To determine which of 11 crystals that contain germanium has an estimated Vickers hardness of 6.67 GPa (tolerance 0.60 GPa), successive PET-MAD-S 1.6 calculations were performed in UPET, one candidate at a time.

Prior calculations have established the bulk modulus of all the candidates, and we summarise them as follows.

```
candidate  structure  bulk modulus (GPa)
GeSn4C3         Amm2                  94
Si4GeC5           Cm                 201
GeSn3C2       Cmc2_1                  93
Ge2Sn3C           Cm                  65
Ge3C              Cm                 102
Si2Ge2SnC       Imm2                  94
Si3Ge7            Cm                  71
Si5Ge6C         P3m1                  86
Si4GeC3        P-43m                 165
SiGe7          P-43m                  65
Si4GeSn3          Pm                  61
```

In previous work on crystals that contain germanium, crystals with a higher bulk modulus were found for the most part to have a higher estimated Vickers hardness. This observation informed the order in which candidates were examined. For the first candidate, Si4GeC3, the calculation gave 19.65 GPa. The result lies above the target. The next candidate, Si5Ge6C, has a lower bulk modulus (86 GPa) and gave 7.89 GPa. Linear estimation from the two most recent results points to a bulk modulus of about 78 GPa. Among the remaining crystals, Si3Ge7, with 71 GPa, is closest and gave 6.55 GPa. As the value lies within the tolerance, this is the crystal sought, found after three runs.